Among 15 crystals that contain gallium, I looked for one with a band gap of 4.223 eV (within 0.200 eV), calculating candidates one by one with HSE06 in VASP. The geometries used here come from an earlier relaxation with r2SCAN. The candidates and their known mean atomic masses are as follows.

| candidate | structure | mean atomic mass (u) |
|---|---|---|
| GaInN2 | R-3m | 53.1 |
| GaAlN2 | I-42d | 31.2 |
| Ga3SbP2 | P3m1 | 65.5 |
| Al2Ga3InN6 | P-4m2 | 38.5 |
| GaIn4Sb4P | Cm | 104.7 |
| LiGaO2 | I4_1/amd | 27.2 |
| Al2GaSbAs2 | I-4m2 | 65.9 |
| Sc3Al3Ga2N8 | Pm | 29.2 |
| GaIn3N4 | R-3m | 58.8 |
| AlGaS2 | I4/mcm | 40.2 |
| GaCu2AgSe4 | I-42m | 77.6 |
| GaInAsP | Pmm2 | 72.6 |
| SrTiGa2O6 | R32 | 37.1 |
| Ba4Y2ScGaSe10 | Cm | 90.6 |
| GaIn2SbAs2 | I-4m2 | 95.2 |

Earlier results for crystals that contain gallium show that those with a higher mean atomic mass mostly have a smaller band gap, and this is used to guide the choice of candidates.

For the first candidate, Ba4Y2ScGaSe10, the band gap comes out as 2.009 eV. That is too low, so the next candidate should have a lower mean atomic mass: GaInN2, at 53.1 u. It gave 1.702 eV. Contrary to the expected trend, GaInN2 took the result further from the target. The mean atomic mass alone does not decide the outcome. Since the result is below the target, I chose a crystal with a lower mean atomic mass, namely LiGaO2 (27.2 u), which gave 5.247 eV. A linear estimate from the last two results points to a mean atomic mass near 34.7 u. The closest remaining candidate is SrTiGa2O6, at 37.1 u, which gives 3.149 eV. Draw a straight line through the last two points. It reaches the target at a mean atomic mass of roughly 32.0 u. GaAlN2, at 31.2 u, is the closest match left. It gives 4.238 eV. The result agrees with 4.223 eV, which identifies this crystal as the one sought.